## Search over biaxial strain in the (001) plane for a chosen volume per atom of Si2Ge (C2/m)

The task is to find the biaxial strain in the (001) plane at which the volume per atom of Si2Ge (C2/m) reaches 21.417 Å³, within 0.060 Å³. Each run is a SevenNet-0 calculation in SevenNet. The workflow accepts -4.5, -3, -1.5 and 0 % as settings and no others.

Starting at −3 %, the run returns 20.645 Å³.

−1.5 % is chosen next because the value is too low and stretching a crystal usually gives it more volume. The calculation returns 21.017 Å³.

The last two runs define a straight line that meets the target at about +0.1 %. The nearest possible setting, 0 %, yields 21.404 Å³.

With this result inside the tolerance, the workflow finishes after three runs.